# A target minimum direct gap among crystals that contain oxygen

The task is to find, among 12 crystals that contain oxygen, a crystal with a minimum direct gap of 2.3 eV, to within 0.2 eV. Each candidate is calculated separately with PW91 in ABINIT. These results rest on structures relaxed with PBEsol, which is another method than the one used here. We start from what is known. The following table lists the mean atomic mass of each candidate.

| candidate | mean atomic mass (u) |
|---|---|
| ZrTiO4 (I-4m2) | 33.85 |
| HfTiSn2O6 (P4/mmm) | 55.98 |
| Ag2GeO2 (C2/c) | 64.07 |
| LuAl3O6 (R3) | 35.19 |
| YTaO4 (P-4m2) | 55.64 |
| PbTiO3 (P4mm) | 60.61 |
| TaNbO5 (Pm) | 50.55 |
| SiCO4 (F-43m) | 17.35 |
| K2NbBiO6 (Fm-3m) | 47.61 |
| LiNbO3 (R3c) | 29.57 |
| LiNbO3 (R-3) | 29.57 |
| ZrHfO4 (P-4m2) | 55.62 |

Among crystals that contain oxygen, a higher mean atomic mass has mostly gone with a smaller minimum direct gap in earlier results. This helps us decide which candidate to try. Our first calculation is for ZrHfO4. The minimum direct gap is 4.4 eV. Too high. To bring the value down, we move to a higher mean atomic mass. The next candidate is PbTiO3 with 60.61 u, and it gives 2.3 eV. That value is near enough to the target, and we stop here with this crystal.